At which share of In replaced by Al does the mean nearest-neighbour distance of GaIn5Se6 (single layer) reach 2.4489 Å, within 0.0040 Å? Calculations with r2SCAN in VASP 6.6.1 answer this. Runs could be performed at 0, 40, 60, 80 and 100 % and at no other settings.

To begin with, a run at 0 % gives 2.6004 Å. With the first run placed at the extreme end of the range and its result too high, the search could only move in one direction. 40 % was therefore tried next, giving 2.5003 Å. On a straight line through the two latest results, the target falls at about 61 %, and the run at 60 %, the nearest available setting, gives 2.4661 Å. The direction was right, the distance not. At 80 %, further along, the value is 2.4516 Å. Since this is within the tolerance of the target value, the search was complete after four runs.

The runs described above are collected in the table below, in the order in which they were carried out.

```
share replaced (%)  mean nearest-neighbour distance (Å)
0                                                2.6004
40                                               2.5003
60                                               2.4661
80                                               2.4516
```